Goal: find which of 11 crystals that contain sulfur has a density of 4.875 g/cm³, within 0.100 g/cm³. Candidates are calculated one at a time with PET-OMAD-S in UPET.

Each candidate's mean atomic mass is known beforehand:

```
candidate,structure,mean atomic mass (u)
Mg2ZnCd3S6,P2/m,53.6
Cd2SnPb2S5,R3m,91.8
Ta2Nb2TeC2S,Pmm2,91.4
Zn2Cd2HgSe3S2,Cm,85.7
Hf3As2S3,P-62m,97.7
MgCdSeS,Pc,61.9
ZnCdSeS,R3m,72.2
SrHf2W2S6,P4/mmm,91.3
Co9S8,Fm-3m,46.3
CdCuS2,C2/m,60.0
Cd2Hg2TeSe2S,Pm,118.0
```

Among crystals that contain sulfur, a higher mean atomic mass has mostly gone with a higher density in earlier results, and the choice follows this.

Run 1, Ta2Nb2TeC2S: 10.395 g/cm³. Above target. The next candidate, Mg2ZnCd3S6, has a lower mean atomic mass of 53.6 u and gives 4.820 g/cm³. This is the crystal that was looked for, and the search ends.